The aim is to identify, among 9 crystals that contain silicon, a crystal whose maximum zone-centre phonon frequency without LO shift is 268.8 cm⁻¹ within 10.0 cm⁻¹. Candidates are calculated sequentially with PET-OMAD-S, using UPET 0.3.1. The table below gives the known mean atomic mass of every candidate.

```
candidate              mean atomic mass (u)
HfPtSi (half-Heusler)                 133.9
HfPdRuSi2 (I-4m2)                      88.4
PdPt3Si3Ge (Pm)                       106.1
Si3Ge (P3m1)                           39.2
SrSi2 (R-3m)                           47.9
Si3GeC4 (P3m1)                         25.6
Si5Ge3C2 (I-4m2)                       38.2
GaMoSi (P3_212)                        64.6
Ru4Si3Sn (R3)                          75.9
```

Within crystals that contain silicon, earlier results associate a higher mean atomic mass mostly with a lower maximum zone-centre phonon frequency without LO shift, which guides the choice.

1. The first calculation, for SrSi2, gives 393.0 cm⁻¹.
2. Since the value exceeds the target, the search moves to a higher mean atomic mass and takes Ru4Si3Sn (75.9 u). Its result is 406.1 cm⁻¹.
3. Contrary to expectation from the mean atomic mass, the result for Ru4Si3Sn is further from the target. The search proceeds with the remaining candidates. As the result lies above the target, PdPt3Si3Ge is chosen next for its higher mean atomic mass of 106.1 u. It yields 385.8 cm⁻¹.
4. The result is too high. The next candidate therefore has a higher mean atomic mass: HfPtSi, at 133.9 u, which gives 266.2 cm⁻¹.

The result agrees with the target of 268.8 cm⁻¹ within the tolerance, and this crystal is therefore the one that was sought.